The question taken up next concerns MgZnHgTe3 (Imm2): which strain along [010] under uniaxial stress gives it a mean nearest-neighbour distance of 2.729 Å, to within 0.001 Å? It is settled by calculations with PET-OMAD-S in UPET 0.3.1. Calculations are available at -2, -1, 0, +1 and +2 % and at no other settings.

At 0 %, the starting point, the result is 2.721 Å. With the current result too low, the next step follows from the fact that stretching a crystal usually moves its atoms apart. That step is +1 %, and its value is 2.725 Å. Drawing a straight line through the two latest points, one expects the target at roughly +2.0 %. At +2 %, the nearest setting available, the calculation gives 2.729 Å. This lies within the tolerance of the target, and the search ends after three runs.